### Tuning the mean nearest-neighbour distance of ZrCu (Cmcm) by strain along [001] under uniaxial stress

At which strain along [001] under uniaxial stress does the mean nearest-neighbour distance of ZrCu (Cmcm) come to 2.677 Å, within 0.002 Å? Calculations with SevenNet-0 in SevenNet 0.13.0 answer this. Runs are available only at the following settings: 0, +1, +2 and +3 %.

The first run, at 0 %, gives 2.654 Å.

So far the result is too low. It is known that stretching a crystal usually moves its atoms apart, which points the search toward +2 %. That run gives 2.678 Å.

That falls within the tolerance, which completes the search in two runs.

By interpolation between the runs, 2.677 Å exactly corresponds to about +1.92 %.